The question here is which of 14 crystals of two elements reaches a transverse speed of sound of 3.473 km/s, within 0.070 km/s. Candidates are calculated one after the other with PBE, using VASP. Below, the candidates are listed with their mean atomic mass, which did not need to be calculated for the search.

```
candidate	structure	mean atomic mass (u)
Ta3Sb	Pm-3n	166
MoH2	fluorite	33
SnTe	rock salt	123
GaAs	zinc blende	72
TaAl12	Im-3	39
Si7Pb	I-42m	50
Nb3Sb	Pm-3n	100
Fe3Si	Fm-3m	49
Co2Ir	CdI2 type	103
RbF	rock salt	52
CdS	wurtzite	72
CaTl	CsCl type	122
Ca2Si	antifluorite	36
LaAs	rock salt	107
```

Within crystals of two elements, previous results show an opposite trend between the two properties: as the mean atomic mass increases, the transverse speed of sound mostly decreases. The next candidate is chosen with this in mind.

1. The search begins with CdS, which gives 1.936 km/s.
2. To bring the result up, the search picks a crystal with a lower mean atomic mass: MoH2 (33 u). It gives 3.496 km/s.

This crystal meets the target of 3.473 km/s, which ends the search.